This section locates the biaxial strain in the (0001) plane at which the calculated volume per atom of Ga2AsP (R3m) equals 22.260 Å³, within 0.040 Å³. All runs use PET-MAD-S 1.6 in UPET 0.3.1. Runs can be carried out only at 0, +0.75, +1.5 and +2.25 %, with no intermediate settings.

We start at 0 % and obtain 21.494 Å³. +0.75 % is chosen next because the value is too low and stretching a crystal usually gives it more volume. This run gives 21.747 Å³.

Linear estimation from the two latest runs gives about +2.27 %. The nearest available setting is +2.25 %, which returns 22.267 Å³. The search is complete after three runs, since this value matches the target within the tolerance.